Which biaxial strain in the (001) plane gives Ca3PCl3 (Pm-3m) a density of 2.542 g/cm³ within 0.010 g/cm³? Calculations with LDA in CP2K answer this. Runs are restricted to -3, -1.5, 0, +1.5 and +3 %, with no intermediate settings possible.

A first calculation at +1.5 % returns 2.411 g/cm³.

Because stretching a crystal usually lowers its density, a value that is too low points to -1.5 % as the next setting. That run gives 2.542 g/cm³.

This meets the target within the tolerance, which ends the search.